**Looking through crystals of space group R3m for the right effective hole mass**

To find which of 10 crystals of space group R3m has an effective hole mass within 0.02 mₑ of 0.75 mₑ, I calculated the candidates in turn with r2SCAN, using VASP. The table below lists the minimum direct gap of each candidate, which I took from earlier calculations.

```
candidate,minimum direct gap (eV)
Sc2AlGa2N5,2.60
NaAsNF,2.42
Be4CdS5,2.30
Zn4PbTe4Se,1.02
ScInS2,1.76
ZrHfPb2O6,3.52
B5SbAs2P2,1.94
KNbS3,1.58
Cd2SnPb2Se5,0.63
Tl3BiSe3,1.23
```

Among crystals of space group R3m, a larger minimum direct gap has mostly gone with a larger effective hole mass in earlier results. I let that steer which candidate to try.

For Tl3BiSe3, my first calculation, I got 0.44 mₑ. As the last result was too low, the search moved to a larger minimum direct gap and took B5SbAs2P2 (1.94 eV), giving 0.30 mₑ. B5SbAs2P2 went the wrong way, contrary to what I expected from its minimum direct gap. So minimum direct gap is only part of the picture, and I continued. As the last result was too low, the search moved to a larger minimum direct gap and took ZrHfPb2O6 (3.52 eV), giving 0.85 mₑ. The result exceeded the target, and a candidate with a smaller minimum direct gap was chosen, NaAsNF at 2.42 eV. This gave 1.30 mₑ. The result for NaAsNF moved away from the target, against the rule of thumb, so the minimum direct gap clearly isn't all that counts. I carried on with the search. With the last result too high, Be4CdS5 follows (minimum direct gap 2.30 eV, which is smaller), and it gives 0.75 mₑ. So this one fits, and I did not need to look further.